Finding the share of Ga replaced by Al that gives Ga3As2P (P3m1) a target density

At what share of Ga replaced by Al does Ga3As2P (P3m1) reach a density of 4.39 g/cm³, to within 0.08 g/cm³? Calculations with PET-MAD-S 1.6 in UPET 0.3.1 can settle this. For this one, runs can be done at 0, 33.3, 66.7, 77.8 and 100 % and nowhere in between.

The run at 77.8 % is the starting point, and it yields 3.64 g/cm³.

This falls short of the target. To find out which way to move, the next run is at 100 %, and it comes out at 3.28 g/cm³.

Drawing a straight line through the last two points puts the target near 32 %. The closest setting I can use is 33.3 %, and it gives 4.37 g/cm³.

The result is within the tolerance around the target, which ends the search after three runs.